# Searching among crystals that contain scandium for a target density

Using SevenNet-l3i5 in SevenNet, we compute the density of 13 crystals that contain scandium one by one until a candidate reaches 4.49 g/cm³ within 0.10 g/cm³. All candidates come with a known mean atomic mass, given in the following table.

| candidate | mean atomic mass (u) |
|---|---|
| Sc3AlO6 (R32) | 25.8 |
| Sr2ScTaO6 (Amm2) | 49.7 |
| ScZnInO4 (R3m) | 41.3 |
| ScAl3N4 (Cm) | 22.7 |
| Sc2GeTe3Se (Imm2) | 89.2 |
| ScTiRuBiO6 (R3) | 49.9 |
| SrSc2ZrO6 (I-42m) | 36.5 |
| Mg2Sc3AlO8 (R-3m) | 24.2 |
| LaScBe2O5 (Cc) | 31.3 |
| ScNbO4 (P2/c) | 33.6 |
| Sc2AlInN4 (I4/mmm) | 36.0 |
| ScGaCuO4 (R3m) | 34.6 |
| Sc2AlInN4 (Pmm2) | 36.0 |

We select candidates using earlier results for crystals that contain scandium, in which a higher mean atomic mass mostly accompanies a higher density.

The search begins with Sc2AlInN4 (Pmm2), which yields 5.30 g/cm³.

A lower mean atomic mass should lower the result, so we calculate ScAl3N4, with 22.7 u, and find 3.27 g/cm³.

A straight line through the last two results puts the target at a mean atomic mass of about 30.7 u. Of the remaining candidates, LaScBe2O5 comes closest (31.3 u) and gives 4.56 g/cm³.

The crystal thus meets the target of 4.49 g/cm³, and no further candidate is needed.